Target: a density of 10.5 g/cm³, within 0.3 g/cm³, among 9 crystals of three elements. Each candidate is calculated in turn with PET-OMat-S in UPET 0.3.1. Listed below is the mean atomic mass of each candidate, known in advance.

| candidate | mean atomic mass (u) |
|---|---|
| VWO5 (I4mm) | 45 |
| YCo2Si2 (I4/mmm) | 53 |
| Mg10ZnPb (P-62m) | 43 |
| Zn4CdS5 (R3m) | 53 |
| InAuPd2 (P4_2/mmc) | 131 |
| TiOsP (P-62m) | 90 |
| GaIn3S6 (R3) | 61 |
| Al5Co2Pt3 (C2/m) | 84 |
| InCo2Cu (P3m1) | 74 |

Earlier results for crystals of three elements show that those with a higher mean atomic mass mostly have a higher density. This guides the choice of candidates.

1. The first candidate is YCo2Si2, and its density comes out as 6.0 g/cm³.
2. Next, TiOsP, picked for its higher mean atomic mass of 90 u because the last value was too low. It returns 10.6 g/cm³.

This is the crystal the search was looking for, so it ends here.